At what biaxial strain in the (001) plane does the density of GeSn (Pmna) reach 5.478 g/cm³, within 0.005 g/cm³? This is determined by calculations with rSCAN in VASP. Only the settings -0.5, 0, +0.5 and +1 % are available for runs.

At 0 %, the first calculation yields 5.512 g/cm³.
As stretching a crystal usually lowers its density, and the present result is too high, the setting +1 % lies on the appropriate side. Its run gives 5.450 g/cm³.
A straight line through the last two runs reaches the target at about +0.55 %. The nearest setting available is +0.5 %, which gives 5.481 g/cm³.
This value meets the tolerance, and no further runs are needed.

The following table gives every run described so far, in order of execution.

| strain (%) | density (g/cm³) |
|---|---|
| 0 | 5.512 |
| 1 | 5.450 |
| 0.5 | 5.481 |